## Search among crystals of three elements for a target minimum direct gap

This entry searches 12 crystals of three elements for a minimum direct gap of 8.3 eV within 0.2 eV. Each candidate is calculated in turn with GLLB-SC in GPAW 26.7.0. All crystal structures are those relaxed with PBEsol before the present runs.

Candidates listed with their known mean atomic mass:

| candidate | structure | mean atomic mass (u) |
|---|---|---|
| PdPtSe4 | P2_1/c | 103 |
| BeHgS2 | P-4m2 | 68 |
| MgSiO3 | C2/m | 20 |
| Cd4TeSe3 | P3m1 | 102 |
| CdHg2Te3 | C2 | 149 |
| K2AuP | Cmcm | 77 |
| SnC2O6 | C222 | 27 |
| PbTiO3 | cubic perovskite | 61 |
| Sr2PCl | R-3m | 60 |
| SiGe2Sn | I-42d | 73 |
| Al2InAs3 | Imm2 | 66 |
| Al2GaP3 | Imm2 | 36 |

The candidates are crystals of three elements. Earlier results for crystals of three elements indicate that a higher mean atomic mass mostly comes with a smaller minimum direct gap, and this guides which candidate is tried.

The first candidate is SiGe2Sn, with a minimum direct gap of 0.9 eV.

The result falls short of the target. Next is MgSiO3, whose mean atomic mass is lower at 20 u, and it gives 8.4 eV.

This crystal is the one sought, and the search ends after two runs.